We look for the biaxial strain in its plane that brings the film height of InSe (single layer) to 5.299 Å (tolerance 0.006 Å), calculating with PET-OMat-S in UPET. Only the settings -1.5, -0.75, 0, +0.75 and +1.5 % are available for runs.

At −1.5 %, the calculation gives 5.428 Å. −0.75 % is tried next and gives 5.396 Å. It was the only direction left, because the first run used an extreme setting and its value was too high. A linear estimate from the last two points puts the target near +1.52 %. We run at +1.5 %, the closest setting, and get 5.302 Å. The result lies within the tolerance, and the search ends after three runs.